Finding the biaxial strain in the (111) plane that gives Nb3Sb (Pm-3n) the wanted mean nearest-neighbour distance

Goal: find the biaxial strain in the (111) plane that brings the mean nearest-neighbour distance of Nb3Sb (Pm-3n) to 2.697 Å, give or take 0.002 Å. Method: r2SCAN, code: the unnamed code. Calculations can be done at -2, -1, 0, +1 and +2 %, and at no other setting.

At 0 % the result is 2.718 Å.
The value so far is too high. Since stretching a crystal usually moves its atoms apart, the next setting to try is -1 %, which gives 2.707 Å.
A straight line through the last two runs reaches the target at about -1.9 %. The nearest setting we can use is -2 %, and it gives 2.696 Å.
The result lies within the tolerance, and we stop the search at this point.